## Choosing among crystals of space group C2/m to match a set mean nearest-neighbour distance

The aim is to find a crystal among 13 crystals of space group C2/m whose mean nearest-neighbour distance is 2.2423 Å, accurate to 0.0400 Å. Candidates are run one at a time with SevenNet-0 in SevenNet.

Below, each candidate is listed with its known mean atomic mass.

\begin{tabular}{lr}
\hline
candidate & mean atomic mass (u) \\
\hline
Na6I5Cl & 67 \\
AlGaFe2F10 & 28 \\
Nb3Co8 & 68 \\
Bi4PBrO4 & 101 \\
MgZn2SnO4 & 42 \\
Ge6SeS5 & 56 \\
MoPb2O5 & 74 \\
Sc5In2N7 & 39 \\
Zr3Hf2Ti2N7 & 59 \\
W3Si4Ge2 & 90 \\
HfTi2Nb3N6 & 53 \\
Pb4Te2SeS & 149 \\
Sr4IrSbO8 & 57 \\
\hline
\end{tabular}

Previous results for crystals of space group C2/m point to a trend: a higher mean atomic mass mostly comes with a larger mean nearest-neighbour distance. The search follows this trend.

1. The first candidate is HfTi2Nb3N6, and its mean nearest-neighbour distance comes out as 2.1373 Å.
2. This is below the target, so we move to a crystal with a higher mean atomic mass, namely Zr3Hf2Ti2N7 (59 u), which gives 2.2046 Å.

This is the crystal in question, found after two runs.